**Finding the biaxial strain in the (001) plane that gives CdSn5O6 (Pmm2) a chosen strain normal to the plane**

The aim is to find the biaxial strain in the (001) plane giving CdSn5O6 (Pmm2) a strain normal to the plane of −0.392 %, accurate to 0.040 %. Each run is a PBE+D3(BJ) calculation in VASP 6.6.1. The set of possible runs is fixed: -1, -0.5, +0.5 and +1 %.

The first run, at −1 %, gives 0.482 %. So far the result is too high, and we know that a crystal that is stretched in a plane usually gets thinner across it. That points to −0.5 % as the next setting. It gives 0.228 %. On a straight line through the two most recent points, the target would be met at about +0.72 %. The closest available setting, +0.5 %, gives −0.217 %. Drawing a straight line through the last two results puts the target at roughly +0.89 %. We therefore run at +1 %, the closest setting available, and get −0.416 %. This meets the target of −0.392 % within the tolerance, so no further runs are needed.